Our goal here: a density of 5.124 g/cm³ for Sr2TiNbO6 (I4/m), within 0.010 g/cm³, by choosing the right biaxial strain in the (001) plane. All runs are done with PBE in VASP. The available settings are 0, +1, +2 and +3 %. Nothing in between can be computed.

Starting at +2 %, we obtain 5.200 g/cm³. It helps to remember that stretching a crystal usually lowers its density. Our value is too high, so +3 % is the next setting on the right side, and it gives 5.126 g/cm³. This is within the tolerance of the target, so the search stops here.